To identify which of 12 crystals that contain oxygen has a density of 4.8 g/cm³, within 0.2 g/cm³, candidates are calculated singly with PET-OMAD-S in UPET.

For every candidate, the mean atomic mass is known in advance, as listed here.

| candidate | mean atomic mass (u) |
|---|---|
| Sc2Ge2O7 (C2/c) | 32 |
| KNbO2 (P6_3/mmc) | 41 |
| ScAsO4 (I4_1/amd) | 31 |
| CaZnO2 (Pmmn) | 34 |
| In2Cu3RhO6 (C2/m) | 52 |
| CsO (Immm) | 74 |
| LuAgO2 (R-3m) | 79 |
| TiO2 (P3_221) | 27 |
| LaAlO3 (I4/mcm) | 43 |
| SrZrO3 (Amm2) | 45 |
| NaSrTa2O6 (Cmmm) | 57 |
| KAlO2 (Fd-3m) | 25 |

Earlier results for crystals that contain oxygen show that a higher mean atomic mass mostly comes with a higher density. This trend guides the choice of candidates.

The first candidate is KNbO2, with a calculated density of 5.5 g/cm³. Since the value exceeds the target, a crystal with a lower mean atomic mass is chosen next. This is Sc2Ge2O7, at 32 u, which gives 4.2 g/cm³. A straight line through the last two results puts the target at a mean atomic mass of about 36 u. Of the remaining candidates, CaZnO2 comes nearest (34 u) and gives 5.0 g/cm³. This matches the target within the tolerance, so this crystal is the one sought.